This example shows how to search for the thickness of a film with (001) faces that brings the band gap of CO2 (P4_12_12) to 5.61 eV, within 0.02 eV. Each run is a BLYP calculation in VASP. Note for beginners: the structures were not relaxed with the same method. That step was done beforehand with PBE. We are limited to a fixed set of settings here, namely 4.2, 7.1, 9.9 and 12.7 Å, so no other values can be chosen.

Starting at 7.1 Å, we obtain 5.46 eV.

This is below the target. To see which way to move, we need a second run, so we try 12.7 Å and get 5.61 eV.

This lies within the tolerance, so the search is finished after two runs.